Shear strain between [100] and [001] as a means of setting the band gap of ZrTiPb2O6 (Pmm2)

The following runs, performed with PBE in VASP, seek the shear strain between [100] and [001] that brings the band gap of ZrTiPb2O6 (Pmm2) to 2.49 eV, with a tolerance of 0.01 eV. Calculations are available only at the following settings: 0, +1.12, +2.25 and +3.38 %.

The first run, at 0 %, gives 2.36 eV.

At the extreme setting used first, the value was too low. This leaves only the settings on one side to be tried. The run at +1.12 % gives 2.43 eV.

The straight line defined by the last two runs meets the target at approximately +2.1 %. The next run is therefore made at +2.25 %, the nearest available setting, giving 2.48 eV.

This is close enough to the target of 2.49 eV to satisfy the tolerance. The search therefore ends, having required three runs.